The mean nearest-neighbour distance of TaSbO5 (I4mm) is to be brought to 1.8935 Å, within 0.0010 Å, by adjusting the pressure. All runs use PET-OMat-S in UPET. Calculations are available only at the following settings: 0, 1.5, 3 and 4.5 GPa.

Starting at 0 GPa, the value obtained is 1.9142 Å. At this stage the result is too high. It is known that pressure usually brings the atoms closer together. The search therefore moves to 3 GPa, where the value is 1.9003 Å. The straight line through the previous two results meets the target at about 4.5 GPa. Taking the nearest available setting, 4.5 GPa, the value obtained is 1.8936 Å. This lies within the tolerance, and the search ends here.

The complete record of runs, in the order in which they were made, is as follows.

| pressure (GPa) | mean nearest-neighbour distance (Å) |
|---|---|
| 0 | 1.9142 |
| 3 | 1.9003 |
| 4.5 | 1.8936 |